# Adjusting biaxial strain in the (10-10) plane to reach a target band gap in YScGa2O6 (P-3m1)

Calculations at the PBEsol level in VASP are used here to find at which biaxial strain in the (10-10) plane the band gap of YScGa2O6 (P-3m1) equals 2.404 eV, within 0.020 eV. At present, the calculations can be carried out at -3, -1.5, 0, +1.5 and +3 % only.

The first run, at +1.5 %, gives 2.538 eV.

As the value is above the target and the direction is not yet known, a run at +3 % follows. The result is 2.405 eV.

Here the result falls within the tolerance around the target 2.404 eV, and the search ends.